**Finding the biaxial strain in the (110) plane at which ZrSO (P4/nmm) reaches a target density**

For ZrSO (P4/nmm), the biaxial strain in the (110) plane is sought at which the density equals 5.683 g/cm³ to within 0.010 g/cm³. The runs use MACE-MPA-0 in MACE. Calculations can be done at -3.6, -2.4, -1.2 and 0 % and at no other setting.

At 0 %, the first run gives 5.536 g/cm³. It is known that stretching a crystal usually lowers its density. With the current value too low, the search continues at -2.4 %, which yields 5.683 g/cm³. This agrees with 5.683 g/cm³ to within the tolerance, and the search is complete.